A worked search: matching a target elastic constant C11 among crystals that contain selenium

The task is to pick, from 11 crystals that contain selenium, the one whose elastic constant C11 is 34.11 GPa within 2.00 GPa. We work through the candidates one by one, using PET-MAD-S 1.6 in UPET 0.3.1. Here is the volume per atom for each candidate, as found in earlier calculations.

\begin{tabular}{lrr}
\hline
candidate & structure & volume per atom (Å³) \\
\hline
MgHg5Se3S3 & P3m1 & 27.34 \\
Zn4CdTeSe4 & R3m & 24.93 \\
Li3AgSe2 & R-3m & 17.66 \\
Zn2SeS & P3m1 & 21.15 \\
Ge3SnSe8 & P-4 & 28.94 \\
Nb2Se8I & I422 & 27.94 \\
Pb4TeSe3 & R3m & 31.83 \\
Cd2Sn2Se3S & R3m & 24.39 \\
MgPbTeSe & R3m & 27.76 \\
Cu2AuAsSe4 & P-42m & 22.87 \\
LiZnPSe4 & I-4 & 24.95 \\
\hline
\end{tabular}

A useful pattern from earlier results: among crystals that contain selenium, a larger volume per atom mostly comes with a lower elastic constant C11. We will use this as a guide.

We start with Zn4CdTeSe4. The calculation gives 88.67 GPa.

We are above the target, so we go to Pb4TeSe3, whose volume per atom of 31.83 Å³ is larger. This gives 33.61 GPa.

This lies within the tolerance, so the search ends with this crystal.